We want to know at which share of Br replaced by I the lattice parameter c of CsRbBrCl (P4mm) reaches 8.1761 Å, within 0.0200 Å. We answer this with PBEsol calculations in the unnamed code. Runs are available at 0, 33.3, 66.7 and 100 % and at no other settings.

The first run, at 66.7 %, gives 8.3815 Å.

That is above the target. To learn which way to go we need a second point, and at 100 % the result is 8.4738 Å.

The direction was wrong. A run at 33.3 %, on the other side, yields 8.2786 Å.

Since the last step helped but did not go far enough, we move on in the same direction to 0 %. The result is 8.1642 Å.

With this result inside the tolerance, we stop after four runs.

Interpolation between the runs puts the setting for 8.1761 Å itself at about 3.5 %.